### Finding a target density among crystals of space group P4mm that contain oxygen

Candidates are 13 crystals of space group P4mm that contain oxygen. Want density at 6.5 g/cm³, within 0.2 g/cm³. SCAN in VASP, one at a time.

Table of candidates with their known mean atomic mass:

```
candidate  mean atomic mass (u)
CaHfO3                     53.3
SrHfO3                     62.8
NaNbO3                     32.8
MgTiO3                     24.0
CaTiO3                     27.2
CaHfPb2O6                  72.9
ZrTiPb2O6                  64.9
KNbO3                      36.0
HfTiPb2O6                  73.7
HfSnO3                     69.0
MgZrO3                     32.7
ZrTiSn2O6                  47.3
HfGeO3                     59.8
```

Earlier results on crystals of space group P4mm that contain oxygen: mean atomic mass and density mostly rise together. A higher mean atomic mass usually means a higher density. This guides which candidate to try.

1. First calculation, ZrTiPb2O6: 7.9 g/cm³.
2. Too high. Next comes CaHfO3, whose mean atomic mass is lower at 53.3 u. Its result is 6.5 g/cm³.

The crystal we looked for is found. The search ends.